The aim is to find which of 10 crystals of two elements has a shear modulus of 95.20 GPa, within 2.00 GPa. The shear modulus is calculated for one candidate at a time, with MEAM in LAMMPS 22 Jul 2025.

The table below lists the mean nearest-neighbour distance for each candidate. The values come from earlier calculations.

```
candidate   structure  mean nearest-neighbour distance (Å)
Co3Ni      Cu3Au type                                 2.50
NiPd             P4mm                                 2.59
Ni6Pt            C2/m                                 2.49
NiPd3      Cu3Au type                                 2.70
CoPt             Pmma                                 2.66
NiPt           P4/mmm                                 2.62
V8Pt           I4/mmm                                 2.62
Al6Co            Immm                                 2.65
Ni2Pd          I4/mmm                                 2.54
NiPt3      Cu3Au type                                 2.71
```

Earlier results for crystals of two elements point to a relation between mean nearest-neighbour distance and shear modulus. A larger mean nearest-neighbour distance mostly comes with a lower shear modulus. The search is guided by this relation.

The first candidate is V8Pt. Its shear modulus comes out as 60.45 GPa.

Since the result is too low, Co3Ni is chosen next for its smaller mean nearest-neighbour distance of 2.50 Å. It yields 98.43 GPa.

Since the result is too high, Ni2Pd is chosen next for its larger mean nearest-neighbour distance of 2.54 Å. It yields 73.71 GPa.

The search closes here without a result. The rule that guided it, applied to the values obtained, calls for a mean nearest-neighbour distance from 2.50 Å to 2.54 Å. No untried candidate lies in that range. Of the crystals computed, Co3Ni came closest, with 98.43 GPa.